**InGaZnO4 (R3m): finding the biaxial strain in the (0001) plane that gives the wanted mean nearest-neighbour distance**

For InGaZnO4 (R3m), at which biaxial strain in the (0001) plane does the mean nearest-neighbour distance come to 1.9850 Å within 0.0005 Å? This is settled by PBEsol calculations in VASP. We can run at -1.2, 0, +1.2 and +2.4 % and at no other settings.

We begin at +1.2 %, which gives 1.9899 Å. Because stretching a crystal usually moves its atoms apart, and the current value is too high, -1.2 % is the setting to try next. It gives 1.9795 Å. Drawing a straight line through the last two points puts the target near +0.1 %. We run the nearest available setting, 0 %, and get 1.9849 Å. This meets the target of 1.9850 Å to within the tolerance, and the search ends.